Finding the biaxial strain in the (111) plane at which NaBr (rock salt) reaches a given band gap

The question is this. At which biaxial strain in the (111) plane does the band gap of NaBr (rock salt) reach 6.366 eV, within 0.006 eV? Calculations with G0W0@PBE in ABINIT 10.8.3 will answer it. The geometries were not relaxed with the same method. They had been relaxed with PBE in advance. The choice of setting is limited. A run can be made at -1.5, -0.75, 0, +0.75 and +1.5 % only.

The first run, at 0 %, gives 6.489 eV.

The result lies too high. A single run cannot tell us the direction. A second run at -1.5 % gives 6.494 eV.

This step took us in the wrong direction. A run at +0.75 %, on the other side, gives 6.426 eV.

The direction was correct, yet the target was not reached. We continue to +1.5 %. The result is 6.369 eV.

This is within the tolerance. No further run is needed.